## Searching bismuth-doped crystals for a given substitution energy

Among 14 bismuth-doped crystals I want to find one with a substitution energy of 2.572 eV, within 0.300 eV. The substitution energy is computed with r2SCAN+D3(BJ)-ATM in the unnamed code for one candidate after another.

For each candidate the change in volume per atom is already available from earlier calculations. I list them here.

```
candidate   crystal structure                      defect  change in volume (%)
ZrO2                   rutile  Bi-doped, cell of 24 atoms                  2.20
PtTeS                   P-3m1  Bi-doped, cell of 24 atoms                  0.73
Sr3Ti2O7               I4/mmm  Bi-doped, cell of 48 atoms                  3.38
Sb2AsS2                  C2/m  Bi-doped, cell of 30 atoms                  2.47
Ge2SnO6                    C2  Bi-doped, cell of 36 atoms                  1.27
CdSnO3                   Pnma  Bi-doped, cell of 40 atoms                  2.06
Ga4GeSb2Se              I-42m  Bi-doped, cell of 40 atoms                  0.52
ZrGeO4                 P4/nbm  Bi-doped, cell of 24 atoms                  5.58
CdCu2SnSe4              I-42m  Bi-doped, cell of 32 atoms                  1.29
Mo2Te3Se                 P3m1  Bi-doped, cell of 24 atoms                  0.97
SiGe5N8                    Pm  Bi-doped, cell of 28 atoms                  4.19
MgGeP2                  I-42d  Bi-doped, cell of 40 atoms                  1.42
Cu2GeSe3                 Imm2  Bi-doped, cell of 30 atoms                  2.19
GaS                      R-3m  Bi-doped, cell of 52 atoms                  1.81
```

Among bismuth-doped crystals, a larger change in volume per atom has mostly gone with a higher substitution energy in earlier results, so I let that steer the search.

1. My first choice is Bi-doped ZrO2, with a result of 8.515 eV.
2. That is too high, so I turn to a crystal with a smaller change in volume per atom: Bi-doped Ga4GeSb2Se, at 0.52 %. It gives 0.553 eV.
3. A linear estimate from the last two runs gives a change in volume per atom of about 0.95 %. The closest candidate still available is Bi-doped Mo2Te3Se, at 0.97 %, and it comes out at 1.952 eV.
4. A straight line through the last two results puts the target at a change in volume per atom of about 1.17 %. Of the crystals left, Bi-doped Ge2SnO6 comes nearest, at 1.27 %, and it gives 2.591 eV.

This is close enough to the target of 2.572 eV, so I stop here with this crystal after four runs.